**Screening crystals of space group Imma for a chosen formation energy**

Which of these 10 crystals of space group Imma has a formation energy of -2.6582 eV/atom? We accept anything within 0.1000 eV/atom and check candidates one by one with LDA calculations in CP2K.

Earlier calculations give us the volume per atom of every candidate, as listed here:

```
candidate  volume per atom (Å³)
Si2C                      11.90
Pb2C                      22.68
MgScGaO4                  10.96
Sn2C                      19.75
Sn4Se3S                   24.98
MgTiO3                     9.89
Ge2C                      14.63
GaInCdO4                  12.41
ZnAlInO4                  10.84
TiZnO3                     9.81
```

To choose the next candidate, we lean on earlier results for crystals of space group Imma, which show that those with a larger volume per atom mostly have a higher formation energy.

We begin with ZnAlInO4. The calculation gives -2.2789 eV/atom. The result exceeds the target, so a smaller volume per atom is needed. TiZnO3 has 9.81 Å³ and gives -2.6305 eV/atom. This is the one, so we stop the search here.